The aim here is to find which of 13 crystals of space group P-3m1 has a formation energy of -1.027 eV/atom within 0.100 eV/atom, calculating the formation energy with MACE-MPA-0 in MACE for one candidate at a time.

Earlier calculations give the mean nearest-neighbour distance of every candidate, and these values are collected in the following table.

| candidate | mean nearest-neighbour distance (Å) |
|---|---|
| SrAu2SnO4 | 2.094 |
| VCo2Si6 | 2.317 |
| Y2SbTe2S | 2.973 |
| LaLuAl2O6 | 1.951 |
| Nb2SiN3 | 2.081 |
| WMo2N3 | 2.174 |
| HfAg2PbO4 | 2.132 |
| YbGdAl2O6 | 1.945 |
| Cu3AuSn4 | 2.652 |
| CaZn2Sb2 | 2.820 |
| PdPtTe2 | 2.829 |
| Ti2MoCN2 | 2.125 |
| Ba2Sr7 | 4.160 |

Earlier results for crystals of space group P-3m1 show that those with a larger mean nearest-neighbour distance mostly have a higher formation energy, and this guided the choice of candidates. SrAu2SnO4 is taken first, and its formation energy comes to -1.216 eV/atom. Since the result lies below the target, the next candidate has a larger mean nearest-neighbour distance. It is WMo2N3, at 2.174 Å, and it gives -0.337 eV/atom. To bring the value down, the search moves to a smaller mean nearest-neighbour distance and takes Ti2MoCN2 (2.125 Å), which gives -1.097 eV/atom. This is the crystal that was sought, and the search ends here.